**Tuning the transverse strain of Hf3CrMo2N6 (P3m1) by strain along [11-20] under uniaxial stress**

Which strain along [11-20] under uniaxial stress gives Hf3CrMo2N6 (P3m1) a transverse strain of -0.22 %, within 0.04 %? Runs with PBEsol in the unnamed plane-wave code are used to find it. Runs are available only at -2, -1, +1 and +2 %.

The first run, at -2 %, gives 0.42 %. So far the result is too high. Because a crystal that is stretched in one direction usually shrinks across it, the search moved to -1 %. That run gave 0.21 %.

A straight line through the last two runs reaches the target at about +1.0 %. The nearest available setting is +1 %. It gives -0.20 %. This value lies close enough to the target of -0.22 %. The search is complete.

All runs are listed below in the order they were made.

| strain (%) | transverse strain (%) |
|---|---|
| -2 | 0.42 |
| -1 | 0.21 |
| 1 | -0.20 |